The minimum direct gap of AlGa5N6 (Cm) as we varied the biaxial strain in the (001) plane

The question was at which biaxial strain in the (001) plane the minimum direct gap of AlGa5N6 (Cm) would reach 2.022 eV, within 0.010 eV, and we answered it with PBEsol calculations in Quantum ESPRESSO. Only the settings -1.6, -0.8, 0, +0.8 and +1.6 % are admissible for the calculations.

To begin with we ran at 0 %, and the result was 2.224 eV.

That was too high, and from one run we could not tell which way to move, so we ran a second one at +0.8 %. It gave 2.147 eV.

From the last two runs, a linear estimate gave about +2.10 %. We could not run exactly there, so we took +1.6 % and got 2.028 eV.

So we had hit the target within the tolerance and stopped.